For MgS (rock salt) we are looking for the shear strain ε_xy that gives a band gap of 2.68 eV, with a tolerance of 0.01 eV. The calculations use PBEsol in the unnamed code. Keep in mind that runs are possible only at 0, +0.29, +0.57, +0.86, +1.14, +1.43, +1.71 and +2 %, and at no other setting.

Starting at 0 %, we get 2.73 eV. Starting at the edge of the available settings gave a value above what we want. Nothing lies past that edge, so the search can only continue inward, with +0.86 %. That run gives 2.63 eV.

Since the results at 0 % and +0.86 % fall on opposite sides of the target, we go to +0.57 %, between the two. That gives 2.67 eV. This is close enough to 2.68 eV, and we can stop after three runs. Interpolating between the runs, the value of exactly 2.68 eV would sit at about +0.475 %.